At what biaxial strain in the (001) plane does the band gap of HgH4C4N2Cl2 (C2/m) come to 2.165 eV, within 0.010 eV? The runs below, done with PBE+D3(BJ) in VASP, answer this. Keep in mind that we can run it at -1.6, -0.8, 0, +0.8 and +1.6 %, and at no other setting.

Starting at 0 %, the result was 2.278 eV. That is too high, and from one run alone it isn't clear which way to go, so the second run was at +0.8 %. It gave 2.333 eV.

A linear estimate from the last two runs gives about -1.64 %. The next run was therefore at -1.6 %, the nearest available setting, with a result of 2.171 eV. This result is close enough to 2.165 eV, so no further runs are needed. The search took three runs in total.